**Search over biaxial strain in the (001) plane for a target volume per atom of LiAg2 (cubic Laves)**

The aim is to find the biaxial strain in the (001) plane at which LiAg2 (cubic Laves) has a volume per atom of 20.488 Å³ to within 0.030 Å³. Each run is a MACE-MPA-0 calculation in MACE 0.3.16. Runs are restricted to -2, -1, 0, +1 and +2 %, with no intermediate settings possible.

We start at 0 % and obtain 20.304 Å³. Because stretching a crystal usually gives it more volume, a value that is too low points to +2 % as the next setting. That run gives 20.627 Å³. A straight line through the last two results puts the target near +1.1 %. We run the nearest available setting, +1 %, and get 20.469 Å³. With the result this close to 20.488 Å³, within the tolerance, no further runs are needed. The search took three runs.